We asked at which biaxial strain in the (110) plane the density of Cs2InCuBr6 (I4/mmm) reaches 4.285 g/cm³, to within 0.009 g/cm³, and answered this with PET-OMat-S calculations in UPET. Only the settings -0.75, 0, +0.75 and +1.5 % are accessible in these calculations.

At +0.75 %, the first calculation yields 4.312 g/cm³.

At this point the value is too high. It is known that stretching a crystal usually lowers its density. Following this, we chose +1.5 %, which gives 4.267 g/cm³. The target of 4.285 g/cm³ lies between the results for the neighbouring settings +0.75 % and +1.5 %, but neither result is within the tolerance. The closest is +1.5 %, with 4.267 g/cm³. A straight line between the two results reaches the target at about +1.20 %.